**WMoTe2S2 (P-6m2): pressure required for a given maximum zone-centre phonon frequency without LO shift**

We look for the pressure at which WMoTe2S2 (P-6m2) has a maximum zone-centre phonon frequency without LO shift of 409.0 cm⁻¹, within 2.0 cm⁻¹. The runs use MACE-MPA-0+D3(BJ) in MACE. The set of settings for which results can be obtained is limited to 0, 2, 4 and 6 GPa.

First run: 0 GPa, result 403.8 cm⁻¹. The first run used a setting at one end of the range, and its value was too low. Only settings on one side remain, so the next run uses 2 GPa. It gives 413.1 cm⁻¹. Between 0 GPa and 2 GPa there is no further setting, and the target 409.0 cm⁻¹ falls between their results. Neither is within the tolerance. The best available setting is 2 GPa, which gives 413.1 cm⁻¹. Interpolating linearly gives an estimate of about 1.1 GPa.